**Identifying a crystal with the required minimum direct gap among crystals of two elements**

The aim is to identify which of 10 crystals of two elements has a minimum direct gap of 6.2 eV, within 0.2 eV. The minimum direct gap is calculated for one candidate at a time, using rVV10 in VASP. All calculations were performed on structures that had been relaxed beforehand with PBEsol. For all candidates, the mean atomic mass is available in advance. The values are as follows.

| candidate | mean atomic mass (u) |
|---|---|
| CO2 (P6_222) | 14.67 |
| SiO2 (P6_222) | 20.03 |
| MgS2 (R-3m) | 29.48 |
| PdAs2 (C2/c) | 85.42 |
| GeO2 (P6_222) | 34.88 |
| Hf3N4 (I-43d) | 84.50 |
| Al2O3 (R3m) | 20.39 |
| PdP2 (C2/c) | 56.12 |
| SnO2 (P6_222) | 50.24 |
| Sn3N4 (I-43d) | 58.88 |

In earlier results for crystals of two elements, those with a higher mean atomic mass have mostly shown a smaller minimum direct gap. The search makes use of this relation when selecting candidates.

The first candidate is MgS2, whose minimum direct gap comes out as 1.1 eV.

Since the result falls short of the target, the next candidate should have a lower mean atomic mass. CO2, at 14.67 u, is selected and yields 6.3 eV.

With this result the search is complete after two runs. The crystal matches 6.2 eV within the tolerance.